Calculations with PBE+D3(BJ) in GPAW are used to determine the strain along [1-100] under uniaxial stress at which the volume per atom of WTeS (P-6m2) comes to 20.74 Å³, within a tolerance of 0.03 Å³. In answering it, we can draw only on calculations at 0, +1, +2 and +3 %, the settings at which runs are possible.

The search opens with a run at 0 %, and the result is 20.44 Å³. The result up to this point is too low. It is known that stretching a crystal usually gives it more volume, so the setting has to be shifted accordingly, and with +2 % the calculation gives 20.68 Å³. Moving further in the same direction, to +3 %, follows from the last step having come up short. The result there is 20.81 Å³. No available setting reaches the target. The two neighbouring settings +2 % and +3 % bracket 20.74 Å³, yet both results miss it by more than the tolerance. Of these, +2 % comes closest with 20.68 Å³, and a linear interpolation places the target at about +2.5 %.